### Target bulk modulus for Sc3Al3Ga5BN12 (P31m): search over the share of Ga replaced by In

Calculations with PET-OMat-S in UPET 0.3.1 are used to find at which share of Ga replaced by In the bulk modulus of Sc3Al3Ga5BN12 (P31m) comes to 152.9 GPa, within 0.7 GPa. The available settings are 40, 60, 80 and 100 %. No other settings can be run.

The first run, at 100 %, gives 146.0 GPa.

The first run was at an end of the available range, and the result came out too low. This leaves settings on one side only. The next choice is 60 %, which gives 153.0 GPa.

That is close enough to 152.9 GPa. No further runs are needed.

The exact target of 152.9 GPa lies at about 60.6 %, by interpolation between runs.